For WO3 (P4/nmm), we vary the isotropic strain until the minimum direct gap matches 0.53 eV within 0.01 eV. All runs use PBEsol in the unnamed code. The available settings are limited to -2.67, -0.7, 0 and +1.72 %.

We start at 0 % and obtain 0.58 eV. The result lies above the target, so we probe -2.67 % to see which way the value moves. This run gives 0.62 eV. We switch to the opposite side with a run at +1.72 %, because the last step moves away from the target. The result is 0.53 eV. This lies within the tolerance of the target, and the search ends here.